**Effect of share of Au replaced by Cu on the lattice parameter c of Au5Sn (R32)**

The search determines the share of Au replaced by Cu at which the lattice parameter c of Au5Sn (R32) reaches 12.8680 Å to within 0.0800 Å, using PBEsol calculations in VASP. The computed data cover only the settings 0, 60, 80 and 100 %.

Run one, at 60 %, gives 13.3343 Å. As the value is too high and the trend unknown, a second run at 80 % yields 13.3091 Å. The last step went the right way but not far enough, so 100 % is next, giving 12.8877 Å. As this lies within the tolerance, no further runs are needed. The search took three runs.